For Na2Se (antifluorite), we need the biaxial strain in the (110) plane at which its band gap comes to 3.467 eV within 0.010 eV. We find it with G0W0@PBE runs in ABINIT. All crystal structures used here come from an earlier relaxation with PBEsol. Runs can only be done at -1, 0, +1 and +2 %.

Starting at 0 %, the calculation yields 3.547 eV. This lies above the target. A second run at -1 % sets the direction and gives 3.574 eV. Since the value moved away, we try +1 % instead, which yields 3.462 eV. The target of 3.467 eV is thus met within the tolerance after three runs.